Search for a Debye temperature target among crystals of space group Pm that contain nitrogen

Which of the 9 crystals of space group Pm that contain nitrogen has a Debye temperature of 409.67 K, to within 10.00 K? Calculations with SevenNet-l3i5 in SevenNet answer this, taking one candidate at a time.

The volume per atom of each candidate is known from earlier calculations and is listed below.

\begin{tabular}{lr}
\hline
candidate & volume per atom (Å³) \\
\hline
GaIn3As2N2 & 20.052 \\
Al3As3N8 & 12.061 \\
ZnAl6SnN8 & 11.415 \\
Ga3AlN4 & 11.447 \\
Sc2AlIn3N6 & 11.892 \\
Hf4V2C3N3 & 11.074 \\
Sc3AlN4 & 12.760 \\
HfTiRu2N2 & 12.338 \\
AlGa3PN3 & 13.320 \\
\hline
\end{tabular}

Earlier results for crystals of space group Pm that contain nitrogen show that those with a larger volume per atom mostly have a lower Debye temperature. This guides the choice of the next candidate. The first candidate is Al3As3N8, with a Debye temperature of 607.16 K. The value is above the target, which calls for a larger volume per atom. AlGa3PN3, at 13.320 Å³, gives 480.39 K. Too high. Next: GaIn3As2N2, with a larger volume per atom (20.052 Å³). Result: 214.63 K. The closest result, 480.39 K, belongs to AlGa3PN3. According to the results and the rule that guided the search, the wanted crystal should have a volume per atom of at least 13.320 Å³ and at most 20.052 Å³. Since no untried candidate lies in this range, the search ends here, after three runs.